The minimum direct gap of crystals of space group Cm that contain sulfur and the search for a target value

The question is which of 11 crystals of space group Cm that contain sulfur reaches a minimum direct gap of 1.41 eV, to within 0.07 eV. Each candidate is calculated in turn using HSE06@PBE in GPAW. All structures used here had first been relaxed with r2SCAN.

The following table gives the known mean atomic mass of each candidate.

<table>
<tr><th>candidate</th><th>mean atomic mass (u)</th></tr>
<tr><td>Zn4TeS3</td><td>60.66</td></tr>
<tr><td>Zn2Pb3Se2S3</td><td>100.65</td></tr>
<tr><td>Zn4TeSe2S</td><td>72.39</td></tr>
<tr><td>HgPb3Se2S2</td><td>130.53</td></tr>
<tr><td>Zn3SeS2</td><td>56.54</td></tr>
<tr><td>Zn5SeS4</td><td>53.41</td></tr>
<tr><td>Cd3Te2S</td><td>104.08</td></tr>
<tr><td>BeCd5SeS5</td><td>67.53</td></tr>
<tr><td>Sn4Se5S3</td><td>80.49</td></tr>
<tr><td>Cd6Se5S</td><td>91.78</td></tr>
<tr><td>Ta2Nb4S15</td><td>57.83</td></tr>
</table>

Among crystals of space group Cm that contain sulfur, a higher mean atomic mass has mostly come with a smaller minimum direct gap in earlier results. The search used this to decide which candidate to try.

The first calculation, for Zn4TeS3, gives 1.78 eV. Because this is too high, we move to a higher mean atomic mass and calculate Zn4TeSe2S, whose mean atomic mass is 72.39 u. This gives 1.77 eV. This is too high, so a crystal with a higher mean atomic mass is next: Cd6Se5S, whose mean atomic mass is 91.78 u. It gives 1.38 eV. The search stopped here, since this crystal gives the required value within the tolerance.